Finding a target band gap among crystals that contain tin

Using G0W0@PBE in VASP 6.6.1, we calculate the band gap of 11 crystals that contain tin one by one until a value of 0.745 eV, within 0.100 eV, is found. The atomic positions and cell shapes had already been relaxed with r2SCAN before the present calculations. The mean atomic mass of each candidate is already known and is listed in the table below.

```
candidate,structure,mean atomic mass (u)
Si2Sn,I-4m2,58.3
WSnO5,Pm,54.6
HfSnO4,Cmmm,60.2
MgSnS3,Cm,47.8
TiNiSn,half-Heusler,75.1
SnSiO4,F-43m,35.1
Zn2GeSnO6,R3,41.8
SnSiO4,Cmmm,35.1
Si2Sn2Se7S,P1,73.2
BaSn2PbO6,Amm2,67.8
SnO2,C2/c,50.2
```

Among crystals that contain tin, a higher mean atomic mass mostly goes with a smaller band gap, as earlier results show. This tells us which candidates to try first.

The first candidate is Si2Sn2Se7S. Its band gap is 2.742 eV.

The result lies above the target, and we therefore turn to a crystal with a higher mean atomic mass: TiNiSn, whose mean atomic mass is 75.1 u. It gives 0.703 eV.

This value lies within the tolerance of the target, so this crystal is the one we were looking for.